We want to find the biaxial strain in the (010) plane at which the band gap of TiSiO4 (C2) reaches 3.550 eV, within 0.005 eV. To answer this, we run calculations with PBEsol in Quantum ESPRESSO 7.5. For this question, the available settings are -1, 0, +1 and +2 %, and we cannot compute any values in between.

We begin with a run at 0 %, which gives 3.517 eV. The result falls short of the target. To find the direction, we need a second run, and at +2 % it gives 3.448 eV. The last two runs suggest, by a straight line, that the target lies at about -1.0 %. We therefore run at -1 %, the closest available choice, and get 3.551 eV. The search stops here, with three runs in total, because this value matches 3.550 eV closely enough.